Using GPAW with PBEsol, a series of runs for CdGeAs2 (I-42d) was made to locate the biaxial strain in the (001) plane that gives a volume per atom of 25.121 Å³ to within 0.020 Å³. At -0.75, 0, +0.75 and +1.5 %, and at no other setting, runs could be performed.

The first run, at 0 %, gives 24.985 Å³.

Because stretching a crystal usually gives it more volume, a result that is too low points to +1.5 % as the next setting. That run gives 25.265 Å³.

From a straight line through the two most recent results, the target should be met at roughly +0.73 %. At +0.75 %, the nearest available setting, the result is 25.130 Å³.

This lies within the tolerance, so the search ends here.